# Tuning the minimum optical phonon frequency of MoS2 (single layer) through the biaxial strain in its plane

Which biaxial strain in its plane gives MoS2 (single layer) a minimum optical phonon frequency of 269.86 cm⁻¹? A result within 0.90 cm⁻¹ counts as a hit. Runs are made with PET-OMAD-S in UPET. Only a fixed set of settings is available. These are -1.6, -0.8, 0, +0.8 and +1.6 %.

We start at 0 %. The result is 265.60 cm⁻¹. This value is too low. One run does not show which way to go. So we make a second run at +0.8 %. It gives 261.60 cm⁻¹. A straight line through the last two runs reaches the target at about -0.85 %. The nearest available setting is -0.8 %. It gives 270.00 cm⁻¹. The value lies within the tolerance. We stop after three runs.